From a set of 10 crystals of space group P-3m1, a crystal with a formation energy of −1.218 eV/atom, within 0.090 eV/atom, is to be found. For this, PBE calculations in the unnamed code are carried out on one candidate after another. The candidates are listed below together with their mean atomic mass, which is known in advance.

| candidate | mean atomic mass (u) |
|---|---|
| CoNiAs2 | 67 |
| Cd3TeS2 | 88 |
| YNbBe2Si2 | 43 |
| Mg3Bi2 | 98 |
| Ba3ZrSn2O9 | 59 |
| Zr2HfSe6 | 93 |
| LaSc2BiO6 | 53 |
| TiTaN2 | 64 |
| ScGaCu2O4 | 38 |
| GaIn2SbAs2 | 95 |

Earlier results for crystals of space group P-3m1 show that those with a higher mean atomic mass mostly have a higher formation energy. This guides the choice of candidates. The first candidate is LaSc2BiO6, with a calculated formation energy of −2.853 eV/atom. Because the result lies below the target, the choice falls on a crystal with a higher mean atomic mass, namely Cd3TeS2 (88 u). The calculated value is −0.407 eV/atom. The result lies above the target. Moving to a lower mean atomic mass, the next candidate is CoNiAs2 (67 u), which gives −0.261 eV/atom. The result for CoNiAs2 moved away from the target, contrary to the rule of thumb, which shows that the mean atomic mass is not the only factor. The search continues. Since the value exceeds the target, the next candidate should have a lower mean atomic mass. The calculation for Ba3ZrSn2O9, whose mean atomic mass is 59 u, gives −2.559 eV/atom. The straight line defined by the two most recent results reaches the target at a mean atomic mass near 64 u. Accordingly, TiTaN2 is calculated next, its mean atomic mass of 64 u being the closest among those left. The result is −1.173 eV/atom. The crystal thus meets the target of −1.218 eV/atom, and the search concludes.